### Selecting crystals of space group P4/mmm by their Young's modulus: a worked example

Among 9 crystals of space group P4/mmm, we look for a Young's modulus of 125.9 GPa with a tolerance of 10.0 GPa. The Young's modulus of each candidate is calculated with SevenNet-0 in SevenNet 0.13.0, one at a time. The table below lists the mean nearest-neighbour distance for each candidate. These values come from earlier calculations.

```
candidate,mean nearest-neighbour distance (Å)
Ba2Ca2Zn3HgO8,2.170
NaInO,2.330
Ba3Zr2TaO9,2.264
Al2CoCuRu2,2.550
Zr2CN,2.334
Ti2CN,2.143
PbSnS2,2.961
FeNi6Pt,2.492
Hf2CN,2.295
```

The choice is guided by earlier results for crystals of space group P4/mmm. In these, the crystals with a larger mean nearest-neighbour distance mostly have a lower Young's modulus.

1. First, Ba3Zr2TaO9 is calculated. The result is a Young's modulus of 206.7 GPa.
2. The value exceeds the target, so a crystal with a larger mean nearest-neighbour distance comes next. For FeNi6Pt, with 2.492 Å, the result is 157.8 GPa.
3. Linear estimate from the last two results: mean nearest-neighbour distance about 2.641 Å. The nearest remaining candidate, Al2CoCuRu2 at 2.550 Å, gives 149.0 GPa.
4. To lower the result, we choose a larger mean nearest-neighbour distance. The candidate PbSnS2 (2.961 Å) gives 56.4 GPa.

The search stops after four runs without a result. According to the results so far and the guiding rule, the mean nearest-neighbour distance of the wanted crystal should lie between 2.550 Å and 2.961 Å. No candidate left untried lies within this interval. The closest value came from Al2CoCuRu2: 149.0 GPa.